Finding the share of Mg replaced by Ca at which MgH2 (rutile) reaches a chosen volume per atom

At what share of Mg replaced by Ca does the volume per atom of MgH2 (rutile) come to 12.77 Å³, within 0.30 Å³? Calculations with PBE in CP2K will settle this. It is worth stating the constraint explicitly: the only settings available for runs are 0, 25, 50 and 100 %.

We begin at 25 % and obtain 11.24 Å³. We are too low, but one run does not show which direction raises the value. A second run at 100 % gives 15.34 Å³.

If we draw a straight line through the last two points, it meets the target near 53 %. We take 50 %, the closest setting we have, and obtain 12.60 Å³. This is within the tolerance, and the search is complete after three runs.